Crystals that contain niobium: picking one by its density of states near the Fermi level

Which of these 15 crystals that contain niobium has a density of states near the Fermi level of 0.37 states/eV per atom, within 0.03 states/eV per atom? We find out by running PW91 in SIESTA on one candidate at a time. We take the crystal structures as relaxed beforehand with PBE, and compute everything here on top of them.

The mean atomic mass is known for each crystal, and we list it below:

| candidate | structure | mean atomic mass (u) |
|---|---|---|
| NbRuPb2O6 | P4/mmm | 70 |
| HfNbC2 | P-6m2 | 74 |
| Sr2TiNbO6 | P4/mmm | 41 |
| TaNb2CO2 | Cm | 68 |
| TiNbN2 | P-6m2 | 42 |
| TiNbB2 | Pmn2_1 | 41 |
| HfNbN2 | C2/m | 75 |
| TaNbO4 | Cmmm | 56 |
| Hf2Nb | P-3m1 | 150 |
| BaSrHfNbO6 | F-43m | 59 |
| HfNb | CsCl type | 136 |
| TiNbSi2 | Immm | 49 |
| Sr2NbRuO6 | P4/mmm | 47 |
| Ba2TiNbO6 | P4/mmm | 51 |
| TiNb3Ru5Mo | Pm | 93 |

We lean on a trend from earlier results. In crystals that contain niobium, the ones with a higher mean atomic mass mostly show a higher density of states near the Fermi level, and that tells us where to look. We begin with Sr2NbRuO6 and get 0.24 states/eV per atom. That lands too low. We choose BaSrHfNbO6, which has a higher mean atomic mass of 59 u, and get 0.22 states/eV per atom. The result for BaSrHfNbO6 moves away from the target, against the rule of thumb, so mean atomic mass is not all that matters. We keep searching. Since we're below the target, we try NbRuPb2O6, with its higher mean atomic mass of 70 u. It gives 0.28 states/eV per atom. Fitting a straight line to the last two results, we land at a mean atomic mass of roughly 86 u. Among those left, TiNb3Ru5Mo is closest with 93 u, and it gives 0.68 states/eV per atom. We take a linear estimate through the last two results: a mean atomic mass of about 75 u. The best match left is HfNbN2, at 75 u, which gives 0.34 states/eV per atom. Here we find it: this is the crystal we are after.